To identify a crystal with a maximum zone-centre phonon frequency without LO shift of 253 cm⁻¹ (tolerance 10 cm⁻¹) among 12 crystals that contain iron, PBEsol calculations were run in VASP for one candidate at a time.

The volume per atom of each candidate, known from earlier calculations, is listed below.

| candidate | structure | volume per atom (Å³) |
|---|---|---|
| Sr2FeH6 | Fm-3m | 11.010 |
| Fe2Pd | P-3m1 | 12.723 |
| FeCoPt2 | Heusler | 13.327 |
| Fe3Sn | Fm-3m | 12.929 |
| FeP2 | Pnnm | 12.299 |
| FeAsI | Pmn2_1 | 18.742 |
| FeCoAs2 | Pmn2_1 | 12.814 |
| FeNi | CsCl type | 11.025 |
| Fe2CoGe | F-43m | 11.167 |
| MnFeNi2 | P4/mmm | 10.707 |
| Fe3Sb | Cu3Au type | 13.312 |
| FeCoPd2 | Heusler | 13.139 |

Candidates were selected using the trend found earlier for crystals that contain iron: a larger volume per atom mostly came with a lower maximum zone-centre phonon frequency without LO shift.

Starting with FeCoPd2, we obtained 197 cm⁻¹.

The value was below the target. A crystal with a smaller volume per atom, FeCoAs2 at 12.814 Å³, was calculated next and yielded 337 cm⁻¹.

The next candidate, Fe3Sn, was chosen for its larger volume per atom of 12.929 Å³, because the previous value was too high. It gave 253 cm⁻¹.

At 253 cm⁻¹, the value for Fe3Sn satisfied the target.